**Searching over the biaxial strain in the (0001) plane for a target mean nearest-neighbour distance in AlGaO3 (R-3)**

Here the aim is to adjust the biaxial strain in the (0001) plane until the mean nearest-neighbour distance of AlGaO3 (R-3) comes within 0.002 Å of 1.900 Å. Each run is a calculation with PBE in the unnamed code. It should be kept in mind that runs are possible at -1.6, -0.8, 0, +0.8 and +1.6 % and at no other settings.

Our starting point is -0.8 %, which gives 1.890 Å. Our result is too low, and we use what is known to decide the next step. As stretching a crystal usually moves its atoms apart, the appropriate setting is 0 %. With it we obtain 1.899 Å. This is within the tolerance of the target, so the search ends here after two runs.